This search asks which pressure gives Si4Ge3Pb2C3 (P3m1) a density of 6.059 g/cm³, to within 0.008 g/cm³. Each step is a rev-vdW-DF2 calculation in VASP. Only the settings 0, 0.5, 1 and 1.5 GPa are available for calculation.

A first calculation at 1.5 GPa yields 6.123 g/cm³. The value so far is too high. Since pressure raises the density, the next run moves to 0.5 GPa, which gives 6.041 g/cm³. The target sits somewhere between 0.5 GPa and 1.5 GPa. A run at 1 GPa returns 6.083 g/cm³. No setting meets the target. The neighbours 0.5 GPa and 1 GPa bracket 6.059 g/cm³, but both miss it by more than the tolerance allows. Of the two, 0.5 GPa comes closest with 6.041 g/cm³, and a straight line between them crosses the target near 0.71 GPa.